### The thickness of a film with (11-20) faces required for a target electron affinity of HgTe (wurtzite)

Which thickness of a film with (11-20) faces gives HgTe (wurtzite) an electron affinity of 4.4 eV, within 0.1 eV? Runs with PBEsol in Quantum ESPRESSO 7.5 settle the question. Calculations are available only at the following settings: 4.6, 6.9, 9.2 and 11.5 Å.

The search begins at 9.2 Å, with a result of 4.2 eV. This is too low, and one run does not show which way to go. A second run at 4.6 Å gives 3.5 eV. Since the last step went in the wrong direction, the search turns to 11.5 Å, which gives 4.4 eV. With 4.4 eV at 11.5 Å, the target of 4.4 eV is met after three runs.